Using SevenNet-0 in SevenNet 0.13.0, we search 12 crystals of space group Pmn2_1 that contain silicon for one with a bulk modulus of 139.20 GPa, allowing a deviation of 2.00 GPa. Candidates are calculated one at a time. From earlier calculations, the candidates have the following values of volume per atom.

| candidate | volume per atom (Å³) |
|---|---|
| PdPtSi2 | 15.241 |
| Pd2SiGe | 15.697 |
| CoPtSiGe | 14.235 |
| Pt2SiGe | 16.323 |
| Ni2SiGe | 12.904 |
| PtRuSiGe | 15.191 |
| ZrTiSi2 | 16.372 |
| HfNiSi2 | 14.133 |
| PdRuSiGe | 15.042 |
| TiCo2MoSi2 | 12.846 |
| CoCuSiGe | 13.263 |
| Ti2Co2SiGe | 13.411 |

Earlier results for crystals of space group Pmn2_1 that contain silicon show that those with a larger volume per atom mostly have a lower bulk modulus. We use this to guide the choice of the next candidate. First, we calculate Pd2SiGe. The result is 129.87 GPa. The value lies below the target. We therefore choose a crystal with a smaller volume per atom, namely PtRuSiGe (15.191 Å³), which gives 138.90 GPa. The search ends here, as this crystal matches what we were looking for.